## The biaxial strain in the (0001) plane at which IrSe2 (CdI2 type) reaches a set mean nearest-neighbour distance

This section looks for the biaxial strain in the (0001) plane that gives IrSe2 (CdI2 type) a mean nearest-neighbour distance of 2.504 Å, within 0.001 Å. All runs use PBE+D3(BJ) in GPAW 26.7.0. Calculations are available only at -1.2, 0, +1.2 and +2.4 %.

The starting point is 0 %. There the value is 2.488 Å. A result that is too low calls for a change of setting. The change is chosen because stretching a crystal usually moves its atoms apart. +1.2 % is taken next. It yields 2.496 Å. A linear estimate gives about +2.4 %. The run is made at +2.4 %, as close as the settings allow. The result is 2.504 Å. This is within the tolerance. The search ends here.

All runs are collected in the following table. They appear in the order in which they were carried out.

| strain (%) | mean nearest-neighbour distance (Å) |
|---|---|
| 0 | 2.488 |
| 1.2 | 2.496 |
| 2.4 | 2.504 |